The question was which of 13 crystals that contain scandium had an effective electron mass of 0.38 mₑ, within 0.04 mₑ. The effective electron mass was calculated for one candidate at a time with PBE in the unnamed plane-wave code. Earlier calculations had given the minimum direct gap for each candidate, listed in the table below.

```
candidate           minimum direct gap (eV)
ScAlIn2O6 (R3)                          2.8
ScPS4 (I-4)                             1.6
ScAuO2 (R-3m)                           2.0
YSc2Ga3N6 (Cm)                          1.0
Sc2P3H3O9 (P6_3/m)                      4.7
Sc3Al2GaN6 (R3)                         2.7
ScAl2BiO6 (R32)                         2.5
Sc2O3 (P-3m1)                           3.9
Ca2Sc2O5 (Ima2)                         3.7
Li2ScAlO4 (P-3m1)                       3.5
KScTi2O6 (Fm-3m)                        1.2
Sc3AlN4 (C2/m)                          1.4
ScGaAu2S4 (P-3m1)                       0.8
```

The search was guided by a trend seen earlier for crystals that contain scandium: where the minimum direct gap was larger, the effective electron mass was mostly larger as well.

The search began with Ca2Sc2O5, which gave 0.61 mₑ. To bring the value down, ScAlIn2O6 was calculated next, its minimum direct gap being 2.8 eV and thus smaller. The result was 0.30 mₑ. To raise the value, Li2ScAlO4 was calculated next, its minimum direct gap being 3.5 eV and thus larger. The result was 0.47 mₑ. After three runs, the search ended without a match. The results so far and the rule that guided the search placed the minimum direct gap of the wanted crystal between 2.8 eV and 3.5 eV, but none of the untried candidates fell in that range. The closest result was that of ScAlIn2O6, at 0.30 mₑ.